A crystal with a chosen lattice parameter a among crystals with the rock-salt structure that contain tin

We search 10 crystals with the rock-salt structure that contain tin for a lattice parameter a of 6.007 Å, within 0.030 Å, calculating one candidate at a time with PET-OMat-S in UPET 0.3.1. For every candidate, the mean atomic mass is known in advance:

```
candidate  mean atomic mass (u)
SnP                          75
SnAs                         97
SnTe                        123
SnPb                        163
SnBi                        164
SnSe                         99
SnO                          67
SiSn                         73
SnS                          75
SnSb                        120
```

Within crystals with the rock-salt structure that contain tin, earlier results link a higher mean atomic mass to a larger lattice parameter a in most cases. This points the search to the next candidate.

We begin with SnAs. Its lattice parameter a comes out as 5.797 Å. Too low. The next candidate should have a higher mean atomic mass, so we take SnSb (120 u). Its result is 6.179 Å. The last two results, joined by a straight line, reach the target at a mean atomic mass of about 110 u. Next comes SnSe, the closest left at 99 u, which gives 6.057 Å. No crystal meeting the condition was found in three runs. Taken together with the guiding rule, the results narrow the wanted mean atomic mass to the interval between 97 u and 99 u. The untried candidates all lie outside it, so the search ends. The closest value obtained was 6.057 Å, for SnSe.